Using PBEsol in VASP 6.6.1, we search for the strain along [0001] under uniaxial stress that gives Ga5SbAs4 (R3m) a density of 5.438 g/cm³, within 0.008 g/cm³. The choice is limited to -2.4, -1.2, 0, +1.2 and +2.4 %, because runs were possible only at these settings.

At 0 %, the first calculation gives 5.363 g/cm³.

Up to this point the value was too low. It is known that stretching a crystal usually lowers its density, so the search moved to -2.4 % and obtained 5.438 g/cm³.

This meets the target within the tolerance, which ended the search.